## Finding the biaxial strain in the (11-20) plane that gives InAs (wurtzite) a chosen in-plane stress

We look for the biaxial strain in the (11-20) plane at which the in-plane stress of InAs (wurtzite) reaches -1.07 GPa within 0.10 GPa, and answer this with LDA calculations in CP2K 2026.2. Only the settings -1, -0.5, +0.5 and +1 % are open to calculation.

The first run, at +0.5 %, gives 0.54 GPa. So far the result is too high, and more stretching needs more tensile stress. The search therefore continues with -1 % and obtains -1.08 GPa. This is close enough to the target of -1.07 GPa, which ends the search after two runs. Between the runs, the value of exactly -1.07 GPa corresponds to about -0.991 %.